## Search for the biaxial strain in its plane that sets the ionisation energy of PtS2 (single layer)

At what biaxial strain in its plane does the ionisation energy of PtS2 (single layer) reach 6.55 eV, within 0.01 eV? Calculations with r2SCAN in VASP are used to answer this. The available settings are limited to 0, +1, +2 and +4 %.

The search begins at +1 %, with a result of 6.63 eV. Being above the target, this result alone does not show which way to move. A run at 0 % gives 6.64 eV. Reversing the direction, the next run at +4 % gives 6.56 eV. This run is within the tolerance, and the search concludes after three runs.